A crystal with a chosen volume per atom from among crystals of space group P4/mmm

Among 13 crystals of space group P4/mmm, we look for a volume per atom of 12.010 Å³, allowing 0.200 Å³. Candidates are calculated one after another with HSE06 in the unnamed plane-wave code.

Each candidate's mean atomic mass is already available, as shown below.

\begin{tabular}{lr}
\hline
candidate & mean atomic mass (u) \\
\hline
ZrTiN2 & 41.8 \\
VAg3 & 93.6 \\
NiAu2Sn & 142.8 \\
Ba2ZrGeO6 & 53.5 \\
Pt3Ru & 171.6 \\
NbAlCu2 & 61.7 \\
GaPd5P & 90.4 \\
TaAu3 & 193.0 \\
Pt3Rh & 172.0 \\
ZrHf3N4 & 85.3 \\
CuPd2Sn & 98.8 \\
Al3Co2Ru & 50.0 \\
AuPdSn4 & 129.7 \\
\hline
\end{tabular}

Earlier results for crystals of space group P4/mmm show that those with a higher mean atomic mass mostly have a larger volume per atom, which guides our choice among them. The first candidate is VAg3, with a volume per atom of 17.293 Å³. The result is above the target. Next is ZrTiN2, with a lower mean atomic mass of 41.8 u, giving 10.736 Å³. By a linear estimate the target lies at a mean atomic mass of about 51.9 u. Ba2ZrGeO6 (53.5 u) is the nearest candidate left and gives 13.372 Å³. A linear estimate from the last two points suggests a mean atomic mass near 47.5 u. Of those left, Al3Co2Ru, at 50.0 u, comes closest and yields 11.882 Å³. That matches the target of 12.010 Å³, so this is the crystal sought.